Target: a volume per atom of 13.97 Å³ for ZrTiPb2O6 (R3m), within 0.02 Å³. The setting varied is biaxial strain in the (0001) plane, and each run uses PBE in the unnamed code. Calculations are restricted to -1, -0.5, 0, +0.5 and +1 %, with no values in between.

First run: 13.87 Å³ at 0 %.
Current value: too low. As stretching a crystal usually gives it more volume, the search turns to +1 %, which returns 14.06 Å³.
The straight line through the two most recent runs meets the target at about +0.53 %. At +0.5 %, the nearest setting, the result is 13.96 Å³.
That is close enough to 13.97 Å³, and the search finishes here.